Searching crystals that contain cadmium for a given maximum zone-centre phonon frequency without LO shift

Which of these 12 crystals that contain cadmium has a maximum zone-centre phonon frequency without LO shift of 261.38 cm⁻¹, within 10.00 cm⁻¹? We'll check them one by one, using MACE-MPA-0 in MACE.

Earlier calculations gave the bulk modulus for every candidate. The table lists them.

```json
[
  {"candidate": "Mn2CdTe3", "structure": "P-6m2", "bulk modulus (GPa)": 41},
  {"candidate": "MgZn2Cd2S5", "structure": "R3m", "bulk modulus (GPa)": 57},
  {"candidate": "Zn3Cd2Se4S", "structure": "R3m", "bulk modulus (GPa)": 51},
  {"candidate": "In2CdGeBi4", "structure": "I-42m", "bulk modulus (GPa)": 32},
  {"candidate": "SrCd2SbP", "structure": "P3m1", "bulk modulus (GPa)": 42},
  {"candidate": "ZnCdSb2O7", "structure": "Imma", "bulk modulus (GPa)": 147},
  {"candidate": "Mg6CdS7", "structure": "R-3m", "bulk modulus (GPa)": 72},
  {"candidate": "Cd2Ge2Sb3P", "structure": "C2", "bulk modulus (GPa)": 40},
  {"candidate": "ZnBeCd2Se4", "structure": "Pm", "bulk modulus (GPa)": 52},
  {"candidate": "Cd8TeSe3S4", "structure": "P3m1", "bulk modulus (GPa)": 43},
  {"candidate": "Mg2Zn3CdTe6", "structure": "P3m1", "bulk modulus (GPa)": 40},
  {"candidate": "Ba2CdO3", "structure": "Pnma", "bulk modulus (GPa)": 70}
]
```

In crystals that contain cadmium, earlier results link the two. A higher bulk modulus mostly means a higher maximum zone-centre phonon frequency without LO shift. We let that steer the choice.

Let's begin with MgZn2Cd2S5. We get 355.40 cm⁻¹. Above target. Next is Mn2CdTe3, whose bulk modulus is lower, at 41 GPa. We get 151.59 cm⁻¹. Put a straight line through the last two results. It puts the target at a bulk modulus of about 50 GPa. Of those left, Zn3Cd2Se4S comes closest, at 51 GPa. It gives 293.37 cm⁻¹. Too high. So next we want a lower bulk modulus. That's Cd8TeSe3S4, at 43 GPa. It gives 264.35 cm⁻¹. So this is the crystal we were looking for.